# Picking a candidate from crystals of space group C2 with a given effective electron mass

Out of 11 crystals of space group C2, the goal is one with an effective electron mass of 0.482 mₑ, within 0.090 mₑ. Candidates are calculated one after another with r2SCAN in VASP 6.6.1.

Earlier calculations give the following band gaps for the candidates:

\begin{tabular}{lr}
\hline
candidate & band gap (eV) \\
\hline
Sc6GaInN8 & 1.26 \\
CdSi2SnO7 & 3.54 \\
Y2Sc4AlIn3N10 & 1.64 \\
Zr3HfSe2S6 & 0.49 \\
Li7Mn4IrO12 & 0.57 \\
HfWO5 & 2.84 \\
In5As3P2 & 0.45 \\
Mg3Zn3In4N8 & 0.31 \\
ScAlCdTe2S2 & 2.02 \\
Al2Ga3In4BSb10 & 0.35 \\
Si8Ge3Sn & 0.63 \\
\hline
\end{tabular}

Looking at earlier results for crystals of space group C2, the ones with a larger band gap mostly show a larger effective electron mass, so the band gap serves as a guide in the choice.

For ScAlCdTe2S2, the first one tried, the effective electron mass is 0.876 mₑ.

To bring the value down, the next candidate needs a smaller band gap. That is Y2Sc4AlIn3N10, with 1.64 eV, which gives 0.611 mₑ.

The linear estimate through the last two runs is a band gap near 1.46 eV. The best match left is Sc6GaInN8, with 1.26 eV, giving 0.449 mₑ.

So this crystal is the one, found after three runs.